We want the pressure at which BaTiO3 (Amm2) has a minimum direct gap of 2.050 eV, within 0.020 eV. To find it, runs are made with LDA in Quantum ESPRESSO. All structures had first been relaxed with PBEsol, and the calculations were then done on them. A run may be requested at 0, 2.5, 5 and 10 GPa, but not at any other setting.

A first calculation at 10 GPa yields 1.886 eV.

With the first run already at an end of the range and its value too low, there was just one direction left to go. Moving that way to 2.5 GPa gave 2.193 eV.

From the last two runs, a linear estimate places the target near 6.0 GPa. The run at 5 GPa, the nearest available, yields 2.064 eV.

The value lies inside the tolerance, so the search finishes with three runs.